**Locating the thickness of a film with (001) faces at which ScC (rock salt) reaches a target density of states near the Fermi level**

We want to find the thickness of a film with (001) faces at which ScC (rock salt) has a density of states near the Fermi level of 0.772 states/eV per atom, give or take 0.006 states/eV per atom. The runs use r2SCAN in the unnamed plane-wave code. Only the settings 4.6, 9.3, 13.9 and 18.5 Å can be computed, and the search is restricted to these values.

We start at 4.6 Å and obtain 1.176 states/eV per atom.

Because the first run already sat at the end of the range and came out too high, every remaining setting lies on one side of it. We therefore continued with 9.3 Å and obtained 0.772 states/eV per atom. The result lies within the tolerance, which completes the search after two runs.